Search over biaxial strain in the (001) plane for Mn4Te3Se (P4mm), target minimum direct gap 0.82 eV within 0.01 eV, using PBE in GPAW. All structures had been relaxed with rev-vdW-DF2 before these calculations. Only -1, -0.5, 0, +0.5 and +1 % are available as settings.

The first setting, 0 %, gives 0.73 eV. The value is below target. One run does not show which way to go, so −1 % is tried next, giving 0.63 eV.

By a linear estimate the target lies at about +0.90 %. Next run at +1 %, the nearest setting: 0.82 eV. The target of 0.82 eV is met within tolerance, so the search stops here.